At which biaxial strain in the (001) plane does the strain normal to the plane of ZnSiO3 (Cm) reach −1.0 %, within 0.1 %? This is answered by calculations with rigid-ion Morse in LAMMPS 22 Jul 2025. Calculations are available only at the following settings: -2, -1, +1 and +2 %.

The first run, at +1 %, gives −0.5 %.

Because a crystal that is stretched in a plane usually gets thinner across it, a result that is too high tells us which side to search next. The protocol takes +2 % and obtains −0.9 %.

The deviation from the target is now within the tolerance. The search therefore ends after two runs.